We want the thickness of a film with (110) faces at which BC2N (P222_1) has an electron affinity of 3.96 eV, give or take 0.05 eV. To find it we run MS2 calculations with VASP. Before any of this, the structures had been relaxed with a different method, PBEsol. What we have to work with is a fixed set of settings, namely 5.1, 7.7, 10.2 and 12.8 Å.

First we try 12.8 Å. That gives 4.97 eV.

The first run lay at the limit of the available settings, and its value is too high. Of the settings left, 10.2 Å is taken next. The result is 4.95 eV.

That moved the right way but not far enough, so we go further, to 7.7 Å, and get 4.37 eV.

The step was in the right direction but too small. At 5.1 Å, further on, we get 3.98 eV.

This lands close enough to 3.96 eV, so we are done after four runs.